# Candidates from crystals that contain bromine with a required formation energy

Among 15 crystals that contain bromine, one with a formation energy of -0.709 eV/atom (tolerance 0.060 eV/atom) is sought. Candidates are calculated one after the other with PBE in SIESTA.

For each candidate, the volume per atom is already known from previous calculations. The values are:

```
candidate      structure  volume per atom (Å³)
SrLi4Te2Br2       P4/mmm                30.434
CsPbBr3           I4/mcm                41.689
Cs2AlInBr2Cl4     I4/mmm                32.947
MgVPBr            P4/mmm                19.535
Sr2BBrN2            R-3m                22.205
K2GeBr6            Fm-3m                31.589
Ca6As3Br2Cl         P31m                31.233
Ni2PBr              P3m1                18.184
Ag4Br3Cl           Pm-3m                24.460
Cs4PbBr6            R-3c                45.345
Cs2BrCl           P4/mmm                38.770
SrLi4Se2Br2       P4/mmm                26.373
Ag2BrF              Pmmn                20.368
LiScBr2N2         P2_1/c                23.916
Hg2PBr              P3m1                25.877
```

Since earlier results for crystals that contain bromine show that a larger volume per atom mostly goes with a lower formation energy, the volume per atom serves as a guide in this search.

The search begins with Ca6As3Br2Cl. Its calculated formation energy is -1.715 eV/atom.

This is too low, so a crystal with a smaller volume per atom is next: MgVPBr, whose volume per atom is 19.535 Å³. It gives -0.386 eV/atom.

Following a straight line through the last two results, the target should lie near a volume per atom of 22.378 Å³. The closest remaining candidate, Sr2BBrN2 at 22.205 Å³, gives -1.622 eV/atom.

A straight line through the last two results places the target at a volume per atom of about 20.233 Å³. The closest remaining candidate is Ag2BrF (20.368 Å³), which gives -0.734 eV/atom.

Since this is within the tolerance of the target, no further crystals need to be examined.